# Finding the biaxial strain in the (0001) plane that gives Ga2InP3 (P3m1) a target minimum direct gap

The aim is to find the biaxial strain in the (0001) plane that brings the minimum direct gap of Ga2InP3 (P3m1) to 1.00 eV, with a tolerance of 0.01 eV. Runs were done with PBEsol+D3(BJ) in GPAW. Runs can only be performed at the following settings: 0, +0.5, +1 and +1.5 %.

Starting at 0 %, the result is 1.06 eV. +0.5 % was taken next, giving 1.03 eV. This follows because the first run, made at an extreme setting, was too high, so only settings on one side were left. From a straight line through the two most recent results, the target should be met near +1.00 %. The run was made at +1 %, the nearest possible setting, giving 1.00 eV. That lies within the tolerance, and no further runs were needed.